### Selecting one of the films that contain tungsten by its surface energy

Which of 11 films that contain tungsten reaches a surface energy of 2.852 J/m², within 0.080 J/m²? To answer this, I computed the surface energy of one candidate at a time with PBEsol in the unnamed plane-wave code.

From earlier calculations, I compiled the mean nearest-neighbour distance of all candidates, as listed below.

| candidate | crystal structure | film | mean nearest-neighbour distance (Å) |
|---|---|---|---|
| HfWN2(11-20) | P-6m2 | 8.8 Å | 2.110 |
| WMoSi4(100) | C2/m | 3.9 Å | 2.491 |
| W2MoSi4Ge2(100) | Fmm2 | 6.9 Å | 2.548 |
| Rh2WO6(001) | P4_2/mnm | 18.0 Å | 1.926 |
| W2SiC(11-20) | P-6m2 | 8.9 Å | 2.206 |
| VW3Si6Ge2(100) | C2/m | 7.9 Å | 2.528 |
| NbWO4(010) | Cmmm | 3.5 Å | 1.955 |
| TiW7(010) | Cmmm | 6.7 Å | 2.678 |
| WTeO6(10-10) | R-3 | 7.3 Å | 1.812 |
| TiAl2W3C2(11-20) | P3m1 | 4.5 Å | 2.195 |
| VWO4(100) | Cmmm | 13.2 Å | 1.881 |

For films that contain tungsten, previous results indicate that the surface energy is mostly higher when the mean nearest-neighbour distance is larger. This guided my selection.

My first calculation was for HfWN2(11-20), giving 2.646 J/m².

The result lies below the target, which calls for a larger mean nearest-neighbour distance. I took W2SiC(11-20), at 2.206 Å, and its calculation gave 2.862 J/m².

With this result inside the tolerance, I identified this crystal as the one sought.